Finding the strain along [001] under uniaxial stress that gives ZrHfTa3NbC6 (Cm) a wanted volume per atom

For ZrHfTa3NbC6 (Cm), we look for the strain along [001] under uniaxial stress that brings the volume per atom to 11.80 Å³, within 0.01 Å³. Each setting is calculated with SevenNet-0, using SevenNet. The calculations are limited to 0, +0.75, +1.5 and +2.25 %, and no other settings are possible.

Run 1 is at 0 %. It gives 11.75 Å³. The value so far is too low. Since stretching a crystal usually gives it more volume, the next setting should lie on the side that corrects this, so the next run uses +1.5 %. It gives 11.81 Å³. This is within the tolerance, so the search stops here. For exactly 11.80 Å³, interpolation between the runs suggests a setting of about +1.250 %.